The task is to find the biaxial strain in the (001) plane at which Fe2Co (Fmmm) has a mean nearest-neighbour distance of 2.391 Å, within 0.003 Å. The calculations use PBE in VASP. Results can be obtained at -3, -2, -1 and 0 % only.

The first run, at 0 %, gives 2.449 Å. So far the value is too high. It is known that stretching a crystal usually moves its atoms apart. This points to −2 % as the next setting. The result is 2.416 Å.

Joined by a straight line, the last two runs reach the target at about −3.5 %. So the next run is at −3 %, the nearest setting available. It gives 2.391 Å. The result is close enough to the target. No further runs are needed.